## Matching a required minimum direct gap of AlBN2 (P-6m2) through the pressure

Using PBE+D3(BJ) in VASP 6.6.1, we searched for the pressure at which the minimum direct gap of AlBN2 (P-6m2) came to 2.16 eV, within 0.01 eV. Runs were possible only at the settings 0, 1, 2 and 4 GPa, so the calculations were limited to these values.

The first run, at 1 GPa, gave 2.25 eV. The value was above the target. Since one run could not show the direction, a second run was made at 2 GPa, which gave 2.17 eV. As this was close enough to 2.16 eV, the search was finished.